The target is a mean nearest-neighbour distance of 2.1932 Å with a tolerance of 0.0200 Å, among 11 crystals that contain titanium. Calculations use PBE in Quantum ESPRESSO 7.5, one candidate at a time. The mean atomic mass of each candidate is known in advance and given below.

```
candidate	structure	mean atomic mass (u)
Hf2TiPb3O9	P4/mmm	78
BaSrTi2Se6	P4/mmm	79
HfTiPb2O6	Imm2	74
TiP	rock salt	39
ZrTiGe2O8	Immm	34
TiMo5N6	P-3m1	51
CaTiO3	Cmcm	27
ZrHfTi2N4	R-3m	53
HfTi3O8	Imm2	38
NaLaTi2O6	P4/mmm	35
SrTiNi2Sb2	R3m	83
```

In earlier results on crystals that contain titanium, the mean nearest-neighbour distance was mostly larger for those with a higher mean atomic mass. This trend guides the choice.

For HfTiPb2O6, the first candidate, the calculated mean nearest-neighbour distance is 2.0500 Å.

The value is too low. Moving to a higher mean atomic mass, we take BaSrTi2Se6, whose mean atomic mass is 79 u, and obtain 2.7272 Å.

Drawing a straight line through the last two points gives a mean atomic mass of about 75 u for the target. Hf2TiPb3O9, with 78 u, is the nearest remaining candidate and gives 2.1848 Å.

This crystal is the one that was looked for, so the search ends after three runs.